## Finding a crystal with a target minimum direct gap among films with (001) faces that contain nitrogen

Suppose we need a minimum direct gap of 3.84 eV, within 0.10 eV, and have 11 films with (001) faces that contain nitrogen to choose from. Using r2SCAN in VASP, we calculate the minimum direct gap of one candidate after another. The table below lists the mean nearest-neighbour distance of every candidate, taken from earlier calculations.

| candidate | crystal structure | film | mean nearest-neighbour distance (Å) |
|---|---|---|---|
| ScAlN2(001) | – | 8 Å, Sc at the surface | 2.0173 |
| HfMoN2O2(001) | C2/m | 13.0 Å | 1.8788 |
| YSc4N5(001) | I4/m | 6.8 Å | 2.2212 |
| AlGaInN3(001) | P2_1 | 9.8 Å | 1.8986 |
| GaAlN2(001) | – | 8 Å, Ga at the surface | 2.0170 |
| SiN2(001) | Pa-3 | 6.7 Å | 1.5980 |
| YWN3(001) | C2/c | 5.8 Å | 1.9372 |
| Sc2AlN3(001) | C2/m | 11.8 Å | 2.0733 |
| TaNO(001) | P2_1/c | 5.2 Å | 1.9170 |
| AlN(001) | rock salt | 8.1 Å | 2.0056 |
| YN(001) | rock salt | 12.1 Å | 2.3742 |

For films with (001) faces that contain nitrogen, earlier results suggest that the minimum direct gap is mostly smaller when the mean nearest-neighbour distance is larger. We let this guide the search. Starting with ScAlN2(001), we get a minimum direct gap of 0.74 eV. Too low. We pick a crystal with a smaller mean nearest-neighbour distance, SiN2(001) (1.5980 Å), and get 3.77 eV. That matches 3.84 eV closely enough, and we have found our crystal.